# GeSn (R-3m): finding the biaxial strain in the (0001) plane that gives a chosen volume per atom

The task is to find the biaxial strain in the (0001) plane that gives GeSn (R-3m) a volume per atom of 27.922 Å³, to within 0.100 Å³. The volume per atom is calculated with LDA in CP2K. Calculations can be run only at the settings -1.5, 0, +1.5 and +3 %.

Starting at -1.5 %, we obtain 26.606 Å³. At this stage the value is too low. Because stretching a crystal usually gives it more volume, the search moves to +1.5 %. The result is 27.870 Å³. This value is close enough to the target of 27.922 Å³. No further run is needed.